## Tuning HfTiCN (P4/mmm) to a wanted Fermi velocity by varying the biaxial strain in the (001) plane

The question is at which biaxial strain in the (001) plane the Fermi velocity of HfTiCN (P4/mmm) reaches 6.71 ×10⁵ m/s, within 0.02 ×10⁵ m/s. I answered it with PBE calculations in FLEUR. The crystal structures were relaxed beforehand with PBEsol, not with the method used for these values. The choice is limited to -2, -1, 0, +1 and +2 %, so any answer has to be one of those.

A first calculation at 0 % comes out at 6.89 ×10⁵ m/s. Too high, but a single run doesn't show the trend. A second run at -2 % gives 7.14 ×10⁵ m/s. Fitting a straight line to the last two runs suggests +1.4 %. The closest setting on offer is +1 %, and the result is 6.79 ×10⁵ m/s. The linear estimate through the last two runs is about +1.7 %. Running the nearest setting, +2 %, gives 6.71 ×10⁵ m/s. The result is within the tolerance around the target, which ends the search after four runs.